The aim here is to find, among 14 crystals that contain zirconium, one with a formation energy of -2.50 eV/atom to within 0.10 eV/atom. Each candidate gets its own SevenNet-l3i5 calculation in SevenNet 0.13.0, one after the other. The table gives the known mean atomic mass of each candidate.

| candidate | structure | mean atomic mass (u) |
|---|---|---|
| Zr2NO | R-3m | 53.1 |
| Mg4ZrSiO8 | C2/m | 24.6 |
| KSrZrNbO6 | F-43m | 40.7 |
| Zr2HfGeO8 | Pm | 46.8 |
| LaZrNO2 | Pmma | 55.2 |
| ZrVPb2S6 | P-3m1 | 74.9 |
| ZrHfNiSi2 | I-4m2 | 76.9 |
| Sr3Zr2NbO9 | P-3m1 | 45.5 |
| ZrTiSe4 | P-4m2 | 75.8 |
| Ba3ZrTi2S9 | P4mm | 59.2 |
| MgZrAlRu | F-43m | 60.9 |
| Sr3ZrRuO7 | I4mm | 47.3 |
| Zr3NbO8 | Amm2 | 41.2 |
| ZrCr2N3 | Immm | 39.5 |

Earlier results for crystals that contain zirconium show that those with a higher mean atomic mass mostly have a higher formation energy. We use this to guide the choice.

First up is ZrHfNiSi2, with a formation energy of -0.54 eV/atom.

Too high. Going to a lower mean atomic mass, we tried Sr3ZrRuO7 (47.3 u) and got -2.51 eV/atom.

This is the one we were looking for, found after two runs.